Searching among films with (101) faces for a given work function

Which of 15 films with (101) faces has a work function of 4.84 eV, within 0.06 eV? To find out, the work function is calculated with PBEsol in the unnamed plane-wave code for one candidate at a time. For every candidate the mean nearest-neighbour distance is already known from earlier calculations. The table below collects these values.

| candidate | crystal structure | film | mean nearest-neighbour distance (Å) |
|---|---|---|---|
| La2BiTe(101) | I4_1/amd | 11.6 Å | 3.14 |
| Th2Cu(101) | I4/mcm | 11.1 Å | 2.88 |
| Tl2Au(101) | I4/mcm | 11.1 Å | 2.90 |
| LuScSb(101) | – | 7 Å, Lu at the surface | 2.95 |
| VO2(101) | rutile | 7.2 Å | 1.76 |
| Th4AgAu(101) | – | 9 Å, Au at the surface | 3.03 |
| NbIr(101) | – | 9 Å, Nb at the surface | 2.69 |
| Ta10Ni2Si3(101) | – | 10 Å, Ni at the surface | 2.54 |
| Nb8Au(101) | I4/mmm | 12.7 Å | 2.72 |
| Al5Co4Ru(101) | – | 11 Å, Al at the surface | 2.43 |
| CoSn2(101) | I4/mcm | 6.1 Å | 2.57 |
| FeBi2(101) | I4/mcm | 8.7 Å | 2.62 |
| Ta5W4Mo(101) | P4/mmm | 12.6 Å | 2.70 |
| V8Au(101) | I4/mmm | 8.7 Å | 2.41 |
| Ti4AlRu5(101) | P4/mmm | 11.9 Å | 2.51 |

Within films with (101) faces, earlier results show the work function mostly falling as the mean nearest-neighbour distance rises, so that a larger mean nearest-neighbour distance points to a smaller work function. This guides the selection.

The search starts with Th2Cu(101). Its work function is 3.27 eV. Being too low, the value points to a smaller mean nearest-neighbour distance. Accordingly, VO2(101) (1.76 Å) is calculated next, giving 4.83 eV. With this result inside the tolerance, the search among the crystals stops here.